The pressure is varied until the calculated volume per atom of ZrTi2VSi4 (Pmm2) comes within 0.08 Å³ of 14.64 Å³. All runs use PET-MAD-S 1.6 in UPET. Results may be obtained at 0, 4, 8 and 16 GPa, but not at intermediate or other settings.

The initial run is made at 0 GPa and gives 15.34 Å³. At this stage the result was too high. It is known that pressure lowers the volume per atom. Accordingly, the search moved to 8 GPa, where the calculated value was 14.45 Å³. The target lies between the results at 0 GPa and 8 GPa, so the next run is made at 4 GPa, between them. It gives 14.87 Å³. No setting was found. The results for 4 GPa and 8 GPa enclose the target of 14.64 Å³ without either lying within the tolerance. A straight line between them meets the target at about 6.2 GPa. Of the two, 8 GPa gives the nearer value, 14.45 Å³.